Calculations with PBE in VASP 6.6.1 determine at which pressure the maximum zone-centre phonon frequency without LO shift of YCuO2 (P6_3/mmc) reaches 777.33 cm⁻¹ within 4.00 cm⁻¹. Calculations are available only at 0, 3, 6, 9 and 12 GPa.

Starting at 0 GPa, the result is 701.00 cm⁻¹. The first run, at the limit of the available settings, gave too low a value. Only the settings on one side are left, and 3 GPa is tried next: 721.44 cm⁻¹. A linear estimate from the last two runs puts the target at about 11.2 GPa. The nearest setting available is 12 GPa, which gives 775.47 cm⁻¹. The target of 777.33 cm⁻¹ is thus met within tolerance, after three runs.